**Screening crystals of space group Cmmm that contain cobalt by density of states near the Fermi level**

The aim is to find, among 9 crystals of space group Cmmm that contain cobalt, a crystal whose density of states near the Fermi level comes to 0.76 states/eV per atom within 0.02 states/eV per atom. The density of states near the Fermi level of one candidate at a time is calculated with PBE in GPAW.

Before any calculation of the target property, the mean atomic mass of every candidate was already available, as listed below.

| candidate | mean atomic mass (u) |
|---|---|
| Fe4Co3Pt | 74.41 |
| CrCoF4 | 31.15 |
| Co3Rh | 69.93 |
| Fe4Co3Ni | 57.36 |
| Fe4Co3Pd | 63.32 |
| Co2PtRh | 103.96 |
| CoRu | 80.00 |
| MnFe3Co2 | 56.72 |
| CoNiPt2 | 126.95 |

Among crystals of space group Cmmm that contain cobalt, earlier results indicate that a higher mean atomic mass mostly goes with a higher density of states near the Fermi level, so the search was steered by the mean atomic mass of each candidate.

A first calculation, for Fe4Co3Pt, returns 0.97 states/eV per atom. Since the value lies above the target, the search moves to a lower mean atomic mass and takes MnFe3Co2 (56.72 u), which yields 0.76 states/eV per atom. This crystal is therefore the one the search was looking for, found after two runs.